For Cu6Sn5 (C2/c), at which biaxial strain in the (001) plane does the density come to 8.17 g/cm³ within 0.02 g/cm³? This is settled by MACE-MPA-0 calculations in MACE. Runs can only be done at -3, -1.5, 0, +1.5 and +3 %. Nothing in between is available.

We begin at 0 %, which gives 8.04 g/cm³. Current result too low. Physically, stretching a crystal usually lowers its density. That points towards -1.5 %, which returns 8.16 g/cm³. -1.5 % gives 8.16 g/cm³, close enough to 8.17 g/cm³. Search closed after two runs.